At which share of Hf replaced by Na does the lattice parameter b of ScHf2Nb (Pmm2) come to 4.9588 Å, within 0.0100 Å? I answered this with MACE-MPA-0 calculations in MACE. The available settings are 0, 6.25, 12.5 and 25 %. No runs are possible between or beyond these values.

The search began at 6.25 %, with a result of 4.9775 Å. The value is too high, and one run alone does not show the direction. A second run at 0 % gave 4.9805 Å. Wrong direction. On the other side, at 25 %, I got 4.9274 Å. Drawing a straight line through the last two results, I expected the target near 10.2 %. The closest setting I could use was 12.5 %, which gave 4.9771 Å. This search ended without a match. 12.5 % and 25 % are next to each other among the available settings, and their results enclose 4.9588 Å, yet both fall outside the tolerance. I record 12.5 % as the closest, with 4.9771 Å. Interpolating linearly between them puts the target at about 17.1 %.